At which pressure does the entropy at 298 K of RbCl (rock salt) reach 46.96 J/(K·mol of atoms), within 0.20 J/(K·mol of atoms)? Answered by PET-OMAD-S calculations in UPET 0.3.1. The settings are limited to 0, 0.5, 1 and 2 GPa.

Beginning at 0 GPa: 47.97 J/(K·mol of atoms). Too high at the first run, which used the outermost setting. The next run therefore uses 1 GPa and gives 45.92 J/(K·mol of atoms).

By a linear estimate the target lies at about 0.49 GPa. Next run at 0.5 GPa, the nearest setting: 46.84 J/(K·mol of atoms). The target of 46.96 J/(K·mol of atoms) is met within tolerance, so the search stops here.